The goal is a mean nearest-neighbour distance of 2.8466 Å for AuPd (R-3m), within 0.0010 Å. We change the biaxial strain in the (0001) plane and calculate the mean nearest-neighbour distance with PBE, using CP2K 2026.2. The available settings are 0, +0.8, +1.6 and +2.4 %. No other values can be used.

At +0.8 %, the first run gives 2.8524 Å.
Too high. With only one run, the direction is unknown. So we try 0 % next and get 2.8592 Å.
A straight line through the last two points crosses the target near +1.48 %. The closest setting we can run is +1.6 %. It gives 2.8462 Å.
This lies within the tolerance. The search took three runs.